This search concerns 8 films that contain oxygen, of which one with an electron affinity within 0.10 eV of 2.29 eV is to be found. Each candidate is evaluated separately in SIESTA with PBE. Prior to these calculations, the structures had been relaxed using PBEsol.

Values of band gap from earlier calculations are given for all candidates in the following table.

```
candidate        crystal structure                     film  band gap (eV)
AlAuO2(11-20)                 R-3m                    4.3 Å          0.863
ZrGeO4(001)                 I4_1/a                    7.9 Å          3.772
SrMoSnO6(11-20)               P312                    8.0 Å          1.408
CdSnO3(0001)                   R-3                    5.0 Å          2.043
CuScO2(11-20)             P6_3/mmc                    4.8 Å          2.118
Al2O3(0001)                      –  11 Å, Al at the surface          5.021
NbVO5(010)                      Cm                    5.5 Å          1.711
Zn3CdO4(010)                    Cm                    8.3 Å          1.178
```

Among films that contain oxygen, a larger band gap has mostly been found together with a smaller electron affinity in earlier results, and the search is guided accordingly.

The search begins with NbVO5(010), giving 4.57 eV. Since the value was above the target, Al2O3(0001) was tried next, with a larger band gap of 5.021 eV. The result was 1.62 eV. A straight line through the last two results put the target at a band gap of about 4.269 eV. Of the remaining candidates, ZrGeO4(001) came nearest (3.772 eV) and gave 3.54 eV. After three runs, the search was concluded. According to the guiding rule and the values computed so far, a suitable crystal would be expected to have a band gap in the range from 3.772 eV to 5.021 eV. None of the remaining candidates lies in this range. Of the crystals examined, Al2O3(0001) came closest, with 1.62 eV.